The task is to find which of 10 crystals of two elements has a maximum zone-centre phonon frequency without LO shift of 253.3 cm⁻¹, give or take 10.0 cm⁻¹. Each candidate is calculated in turn with CHGNet 0.3.0, using the chgnet package.

To guide the choice, the table below gives the mean atomic mass of each candidate, which is known in advance.

\begin{tabular}{lrr}
\hline
candidate & structure & mean atomic mass (u) \\
\hline
NaH & rock salt & 12.0 \\
SiO2 & P4\_2/mnm & 20.0 \\
FePt3 & Cu3Au type & 160.3 \\
Si7Ge & R3 & 33.7 \\
ZnPt3 & Cu3Au type & 162.7 \\
LiMg & WC type & 15.6 \\
LiMg7 & P-6m2 & 22.1 \\
ZnO & wurtzite & 40.7 \\
NbGe & zinc blende & 82.8 \\
AlFe & CsCl type & 41.4 \\
\hline
\end{tabular}

The choice of candidates is guided by what earlier results show for crystals of two elements: a higher mean atomic mass usually comes with a lower maximum zone-centre phonon frequency without LO shift. Starting with NaH, we find a maximum zone-centre phonon frequency without LO shift of 334.6 cm⁻¹. Too high, so we move to a higher mean atomic mass. The choice is Si7Ge, whose mean atomic mass is 33.7 u, and its result is 355.1 cm⁻¹. Contrary to what the mean atomic mass suggested, Si7Ge takes the result further from the target. The rule of thumb has its limits, and we carry on. To bring the value down toward the target, we take AlFe, with a higher mean atomic mass of 41.4 u. Its result is 260.0 cm⁻¹. The value now falls within the accepted range around the target, so this is the crystal the search was after.